On the biaxial strain in the (0001) plane required for a given maximum zone-centre phonon frequency without LO shift of ZnCdO2 (P3m1)

The aim was a maximum zone-centre phonon frequency without LO shift of 525 cm⁻¹ for ZnCdO2 (P3m1), to within 2 cm⁻¹, by adjusting the biaxial strain in the (0001) plane. The calculations used PBEsol in VASP. The available settings are limited to -2.4, -1.2, 0, +1.2 and +2.4 %, so the answer has to be taken from among these.

At 0 %, the calculation gives 535 cm⁻¹. That is too high, and a single run does not show which way to go, so the next run was at +1.2 %. It gave 524 cm⁻¹. This agrees with 525 cm⁻¹ within the tolerance, so no further runs are needed. By interpolating the calculated results, the setting for exactly 525 cm⁻¹ comes out at approximately +1.09 %.